At which pressure does ZrNi2 (cubic Laves) attain a lattice parameter a of 6.7695 Å, within 0.0040 Å? EAM calculations in LAMMPS address this. We considered exclusively the values 0, 1.5, 3 and 6 GPa.

A first calculation at 0 GPa returns 6.8529 Å. The value so far is too high. Since pressure usually shortens the lattice parameters, the next run uses 3 GPa and gives 6.8093 Å. Following a straight line through the latest pair of runs points to roughly 5.7 GPa. The calculation at 6 GPa returns 6.7690 Å. This lies within the tolerance of the target, so the search ends after three runs.